## Selecting among crystals that contain lead by band gap

This section follows a search through 10 crystals that contain lead for a band gap of 1.685 eV, with a tolerance of 0.090 eV, where each candidate was calculated in turn with WC in GPAW 26.7.0. The calculations start from structures that had already been relaxed with r2SCAN.

The candidates are listed below together with their mean atomic mass, known in advance.

| candidate | mean atomic mass (u) |
|---|---|
| PtPb2 (P31m) | 203.16 |
| BaTi2PbO6 (Amm2) | 53.63 |
| CdPb2S3 (Immm) | 103.83 |
| AlPbP (P3m1) | 88.39 |
| PbZrO3 (Amm2) | 69.28 |
| HfTiPb2O6 (P4/mmm) | 73.68 |
| Ti2SnPb3O9 (P4/mmm) | 65.34 |
| Pb4Te2SeS (C2/m) | 149.38 |
| ZnPb2TeSe2 (I4/mmm) | 127.55 |
| K2SnPbF6 (P4/mmm) | 51.81 |

Earlier results for crystals that contain lead show that those with a higher mean atomic mass mostly have a smaller band gap, and this guided the choice of candidates.

The search begins with PbZrO3, which gives a band gap of 2.556 eV. The value is too high, which points to a crystal with a higher mean atomic mass, and CdPb2S3, whose mean atomic mass is 103.83 u, yields 0.514 eV. Drawing a straight line through the last two points gives a mean atomic mass of roughly 84.02 u for the target, and the nearest remaining candidate, AlPbP (88.39 u), yields 0.000 eV. That AlPbP moves the result away from the target shows that the mean atomic mass is not the only factor at work, and the search carries on. Since the result lies below the target, the next candidate has a lower mean atomic mass. It is HfTiPb2O6, at 73.68 u, and it gives 1.631 eV. That matches 1.685 eV within the tolerance, so this crystal is the one being looked for.